Dependence of the band gap of SiSn3O8 (C2/m) on biaxial strain in the (001) plane

The aim is to find the biaxial strain in the (001) plane at which the band gap of SiSn3O8 (C2/m) reaches 2.182 eV, within 0.010 eV. Calculations with r2SCAN in VASP are used to answer this. Because the runs were restricted to -1, -0.5, 0, +0.5 and +1 %, intermediate settings are not considered here.

The first run, at 0 %, gives 2.114 eV.

A second run at -1 % serves to find the direction, as the first value is too low. This run yields 2.258 eV.

A straight line through the last two runs reaches the target at about -0.47 %. The nearest available setting is -0.5 %, which gives 2.184 eV.

The result is close enough to the target value of 2.182 eV, so the search ends after three runs.